PBE+D3(BJ) calculations in VASP, one candidate at a time, are used to find which of 11 sheets that contain chlorine reaches an electron affinity of 3.879 eV within 0.100 eV. Each candidate's band gap, taken from earlier calculations, is listed in the table.

```
candidate	form	band gap (eV)
MnPbI2Cl2	2 layers	1.843
InClO	single layer	2.635
AlGaCl6	single layer	3.968
InAgCl4	2 layers	1.936
TiPbI3Cl3	single layer	1.207
AlCl3	single layer	5.548
ZrCl2	3 layers	0.835
Mg2Br3Cl	2 layers	4.759
AlClO	2 layers	5.851
LiBiBr2Cl2	2 layers	2.827
Bi4BrCl3O4	single layer	2.677
```

For sheets that contain chlorine, earlier results link a larger band gap mostly to a smaller electron affinity. This guides the selection.

We start with InAgCl4, whose electron affinity comes out as 4.648 eV. To lower the result, the next candidate has a larger band gap: LiBiBr2Cl2 at 2.827 eV, yielding 3.968 eV. This crystal fulfils the requirement, and the search is complete after two runs.